## Picking one of the point defects in crystals that contain selenium by its change in volume per atom

Among 9 point defects in crystals that contain selenium, which one has a change in volume per atom close to 4.72 %? We accept anything within 0.10 %. Each run is a rev-vdW-DF2 calculation in VASP.

We start from what earlier calculations give us. That is the distance to the site's neighbours of every candidate, listed below.

```
candidate   crystal structure                                               defect  mean distance to neighbours (Å)
ZrHf3Se8                 P2/m                           As-doped, cell of 24 atoms                           2.6590
CrWSe2S2                 P3m1                           As-doped, cell of 24 atoms                           2.4446
Sb2Se3                   Pnma                                             6.25% Si                           2.6566
W3MoTe4Se4                 Pm                                               25% Br                           2.6197
ZrWTe2Se2                P3m1                           Ga-doped, cell of 24 atoms                           2.7665
Pt3SeS5                  P3m1                                             16.7% Fe                           2.3327
Hf3SeS5                  P3m1                           Sc-doped, cell of 36 atoms                           2.6231
MoTeSe                  P-6m2  12.5% As, −0.75% biaxial strain in the (0001) plane                           2.5456
Mo2Te2SeS                P3m1                           Sb-doped, cell of 24 atoms                           2.9331
```

Among point defects in crystals that contain selenium, earlier results link the two properties. A larger distance to the site's neighbours mostly comes with a larger change in volume per atom. That guides the next choice.

1. We start with W3MoTe4Se4 with 25% Br. The result is -2.39 %.
2. The result is too low, so the next distance to the site's neighbours should be larger. Sb-doped Mo2Te2SeS has 2.9331 Å. It gives 4.69 %.

That does it. Sb-doped Mo2Te2SeS gives 4.69 %, which counts as 4.72 %. We needed two runs.